Tuning the volume per atom of Ag (fcc) by isotropic strain

Goal: find the isotropic strain at which the volume per atom of Ag (fcc) reaches 17.10 Å³, within 0.10 Å³. Calculated with PBEsol in the unnamed plane-wave code. Settings are limited to -3, -2.5, -2, -1.5, -1, -0.5, 0, +1, +1.5, +2, +2.5 and +3 %. Other values cannot be run.

First calculation at -0.5 % gives 16.41 Å³.

So far the value is too low. We know that a stretched lattice has more volume per atom. That points to +3 %, which gives 18.20 Å³.

A line through the last two points hits the target near +0.85 %. Closest option is +1 %. Got 17.16 Å³.

Close enough to 17.10 Å³. Search done after three runs.